Searching crystals that contain sulfur for a crystal of given formation energy

I looked for a crystal among 13 crystals that contain sulfur whose formation energy is −0.569 eV/atom to within 0.040 eV/atom, computing one at a time with PET-MAD-S 1.6 in UPET.

The table gives the mean atomic mass, known beforehand for all candidates.

```
candidate     structure  mean atomic mass (u)
Hg4Te3S           P-4m2                 152.2
RbAu3S2            C2/m                 123.4
ZnCu2GeS4          Aem2                  49.2
Rb2TaAgS4          Fddd                  73.5
AlInAu2S4        P222_1                  83.0
HgPbS2             R-3m                 118.0
ZrTi7S8           P-6m2                  42.7
Hg10TeSe8S           Cm                 139.9
AlInS3         P6_3/mmc                  47.6
Zn4TeS3              Cm                  60.7
Ge7Se5S2           C2/m                  69.1
NbS            P6_3/mmc                  62.5
Cd2Hg2TeSeS2         Pm                 112.1
```

The choice uses a trend from earlier results for crystals that contain sulfur: where the mean atomic mass is higher, the formation energy is mostly higher too.

1. First candidate Cd2Hg2TeSeS2, result −0.471 eV/atom.
2. Too high. A lower mean atomic mass should help, so AlInAu2S4 (83.0 u) comes next and yields −0.569 eV/atom.

So this one matches −0.569 eV/atom, and the search ends here.